It is asked at which share of Ti replaced by Sn the formation energy of BaSr2Ti3O9 (P-3m1) reaches -3.08 eV/atom, within 0.05 eV/atom. The question is answered by calculations with PBE in Quantum ESPRESSO. The settings open to calculation are restricted to 0, 33.3, 66.7 and 100 %.

The search is begun at 33.3 %, where -2.78 eV/atom is obtained. The value obtained is too high. To establish which way to go, a further run is carried out at 66.7 %, which yields -2.45 eV/atom.

If the last two runs are joined by a straight line, the target is reached at about 3 %. The nearest setting that can be used is 0 %, where the value is -3.11 eV/atom. This is within the tolerance, and the search ends.

All runs described in the preceding paragraphs are collected in the following table, in the order in which they were performed.

| share replaced (%) | formation energy (eV/atom) |
|---|---|
| 33.3 | -2.78 |
| 66.7 | -2.45 |
| 0 | -3.11 |